### In search of the right biaxial strain in the (010) plane: the band gap of Mo2TeSe3 (Pmm2)

My question here is simple: what biaxial strain in the (010) plane brings the band gap of Mo2TeSe3 (Pmm2) to 0.508 eV, give or take 0.020 eV? To find out, I ran PBE+D3(BJ) calculations in GPAW. Only the following settings could be computed: -2.25, -1.5, -0.75 and 0 %.

I began with 0 %, which gives 0.678 eV. At the edge of the available range, the first setting gives a value above the target. The search is thus restricted to one side. Setting -0.75 % is tried next and yields 0.642 eV. Still not there, although the trend is right. A step further, to -1.5 %, gives 0.504 eV. Since this is within the tolerance, there was no need for another run.